At what pressure is the change in volume per atom of PbSb2O6 (P-31m) equal to -6.3 %, within 0.2 %? We settle this with revPBE calculations in GPAW. In this set of calculations, runs are possible at 1.5, 3, 4.5 and 6 GPa and nowhere in between.

The first run, at 4.5 GPa, gives -5.0 %.

That is too high, and one run cannot tell us which way to go, so we try 6 GPa next. It gives -6.4 %.

That is within the tolerance, so the search ends here after two runs.

If we interpolate between the runs, the value hits -6.3 % exactly at roughly 5.89 GPa.